The question is which of 11 crystals with the rock-salt structure has a cohesive energy of 5.77 eV/atom, within 0.10 eV/atom. The cohesive energy is calculated one candidate at a time with r2SCAN in VASP 6.6.1. All calculations start from structures that AFQMC had already relaxed. The table below lists the mean atomic mass of each candidate, which is already known.

| candidate | mean atomic mass (u) |
|---|---|
| MgO | 20.15 |
| MgS | 28.18 |
| MgSe | 51.64 |
| SrO | 51.81 |
| MgTe | 75.95 |
| PbTe | 167.40 |
| BeO | 12.51 |
| PbS | 119.63 |
| CaO | 28.04 |
| BaO | 76.66 |
| CdS | 72.23 |

Among crystals with the rock-salt structure, a higher mean atomic mass mostly goes with a lower cohesive energy. The search uses this rule to choose the next candidate. Candidate one is PbS. Its calculated cohesive energy is 3.54 eV/atom. The value is below the target. The next candidate needs a lower mean atomic mass. MgS has 28.18 u and gives 4.02 eV/atom. The target is higher than this result. A candidate with a lower mean atomic mass is therefore chosen. BeO, at 12.51 u, gives 5.80 eV/atom. This crystal meets the requirement. The search ends after three runs.